The question was which of 10 crystals of two elements has a refractive index of 2.552, to within 0.030. I calculated the refractive index for one candidate at a time with r2SCAN+D3(BJ)-ATM in the unnamed plane-wave code. For the geometries, I used structures that had been relaxed with r2SCAN beforehand. The table below gives the band gap for each candidate, taken from earlier calculations.

| candidate | structure | band gap (eV) |
|---|---|---|
| CaCl2 | Pnma | 5.686 |
| CaF2 | Pnma | 8.726 |
| ZrO2 | Pca2_1 | 4.396 |
| HfO2 | Pbcn | 5.293 |
| HfO2 | Pca2_1 | 4.943 |
| Y2O3 | P-3m1 | 4.687 |
| GeSe2 | I-42d | 1.988 |
| Ga2O3 | R-3c | 3.551 |
| Ga2O3 | C2/m | 3.022 |
| SiO2 | C222_1 | 6.327 |

Past results for crystals of two elements show the band gap and refractive index moving in opposite directions for the most part, with a larger band gap generally meaning a lower refractive index. That shaped the order of the search.

1. First up was SiO2, at 1.467.
2. The value falls short, which calls for a smaller band gap. GeSe2, with 1.988 eV, gave 2.554.

This crystal fits the target, so no further candidates needed checking.